## Which biaxial strain in the (110) plane yields the wanted minimum optical phonon frequency for MgF2 (rutile)

At what biaxial strain in the (110) plane does MgF2 (rutile) have a minimum optical phonon frequency of 91.3 cm⁻¹, within 0.8 cm⁻¹? r2SCAN runs in the unnamed code are used to find out. The available settings are 0, +1, +2 and +3 %, and nothing in between can be run.

The first run, at +3 %, gives 100.3 cm⁻¹.

Already at an end of the range, the first run gave a value that is too high. That leaves settings on one side only. Next is +1 %, which gives 91.0 cm⁻¹. Close enough to 91.3 cm⁻¹. The search stops after two runs.